### Crystals of space group P6_3/mmc screened for transverse speed of sound

Among 13 crystals of space group P6_3/mmc, one with a transverse speed of sound of 3.64 km/s (tolerance 0.07 km/s) is sought. Each candidate is calculated in turn at the PET-MAD-S 1.6 level in UPET 0.3.1.

Values of volume per atom for each candidate, from earlier calculations, are listed below.

| candidate | volume per atom (Å³) |
|---|---|
| Hf2SN2 | 14.2 |
| TiNb2AlC2 | 13.0 |
| Li2MgPb | 22.6 |
| Hf2AsP | 18.7 |
| ScZnAu | 17.8 |
| Zr2RuC | 15.7 |
| CaLaSn | 30.7 |
| Ta3Al3C5 | 11.2 |
| LiBeAs | 15.8 |
| Ta4SiC3 | 12.3 |
| WMoN2 | 10.1 |
| MgHfSi | 17.5 |
| CaCuN | 13.4 |

Among crystals of space group P6_3/mmc, a larger volume per atom has mostly been found together with a lower transverse speed of sound in earlier results. This trend is used to select candidates. For Hf2AsP, the first candidate, the calculated transverse speed of sound is 2.81 km/s. The result falls short of the target. The next candidate has a smaller volume per atom: Ta4SiC3 (12.3 Å³), which gives 2.89 km/s. Too low. Moving to a smaller volume per atom, the next run is WMoN2 (volume per atom 10.1 Å³), with a result of 3.66 km/s. The result matches the target, which identifies this crystal as the one sought and ends the search.